### Crystals that contain lithium with a target maximum zone-centre phonon frequency without LO shift: a computational search

Among 12 crystals that contain lithium, we seek one with a maximum zone-centre phonon frequency without LO shift of 358.6 cm⁻¹ within 20.0 cm⁻¹. The maximum zone-centre phonon frequency without LO shift is calculated for one candidate at a time with PET-OMat-S in UPET 0.3.1. The following table gives the known mean atomic mass for all candidates.

\begin{tabular}{lrr}
\hline
candidate & structure & mean atomic mass (u) \\
\hline
Li6CS & P-6m2 & 10.71 \\
LiLaCdSb2 & Pmmm & 100.36 \\
LiCo2O4 & Imma & 26.97 \\
Li2HgBi & F-43m & 105.86 \\
Li2O & Pn-3m & 9.96 \\
LiGe2BiP4 & I-4 & 60.63 \\
LiNbFeO4 & Imma & 31.38 \\
Li2NbBiO6 & R-3 & 41.18 \\
Li2P2C & I4/mmm & 17.57 \\
Li4Mn4As3P & P4mm & 41.94 \\
NaLiV4O8 & F-43m & 25.84 \\
LiMgP & P-62m & 20.74 \\
\hline
\end{tabular}

As earlier results for crystals that contain lithium show, candidates whose mean atomic mass is higher usually have a maximum zone-centre phonon frequency without LO shift that is lower. The search is steered by this trend.

The first candidate is Li2P2C, with a calculated maximum zone-centre phonon frequency without LO shift of 1221.0 cm⁻¹. The result being too high, the search proceeds to Li2HgBi, whose mean atomic mass of 105.86 u is higher. It returns 217.3 cm⁻¹. A straight line through the last two results places the target at a mean atomic mass of about 93.43 u. Among the remaining candidates, LiLaCdSb2 (100.36 u) comes closest and gives 324.9 cm⁻¹. The result being too low, the search proceeds to LiGe2BiP4, whose mean atomic mass of 60.63 u is lower. It returns 367.5 cm⁻¹. Accordingly, this is the crystal in question, and the search ends here.